At which share of Se replaced by I does the lattice parameter a of PbSe (rock salt) reach 6.21 Å, within 0.01 Å? We answer this with rev-vdW-DF2 calculations in VASP 6.6.1. Only 0, 6.25, 12.5 and 25 % can be chosen as settings for a run.

The first run, at 12.5 %, gives 6.25 Å. Too high. With only one point we do not yet know which way to move, so we run at 6.25 % and get 6.21 Å. Since this lies within the tolerance, we stop here.